Using LAK in VASP, we calculate the minimum direct gap of 17 crystals of two elements one at a time until one reaches 1.23 eV, within 0.20 eV. Structural relaxation had been carried out beforehand with PBEsol, and these structures were used without change.

The known mean atomic mass of each candidate is shown below.

| candidate | structure | mean atomic mass (u) |
|---|---|---|
| In2O3 | Pnma | 55.5 |
| BN | zinc blende | 12.4 |
| InF3 | R-3c | 43.0 |
| AlSb | wurtzite | 74.4 |
| GaSb | zinc blende | 95.7 |
| Si5Sn | I-4m2 | 43.2 |
| ZrO2 | P4_2/mnm | 41.1 |
| CaH2 | Pnma | 14.0 |
| ZrO2 | Pca2_1 | 41.1 |
| Si5Sn3 | R3m | 62.1 |
| CdO | rock salt | 64.2 |
| SiGe5 | Imm2 | 65.2 |
| TiO2 | Pbca | 26.6 |
| AlN | rock salt | 20.5 |
| SiO2 | P1 | 20.0 |
| SnO2 | P4_2/mnm | 50.2 |
| V2O5 | Cmmm | 26.0 |

Among crystals of two elements, a higher mean atomic mass has mostly gone together with a smaller minimum direct gap in earlier results, and the search makes use of this.

The first candidate is AlN, and its minimum direct gap comes out as 6.88 eV.

Being above the target, this result leads us to SiGe5, which has a higher mean atomic mass of 65.2 u. The calculation returns 1.34 eV.

The search thus ends with this crystal, which matches the target of 1.23 eV within the tolerance. In total it took two runs.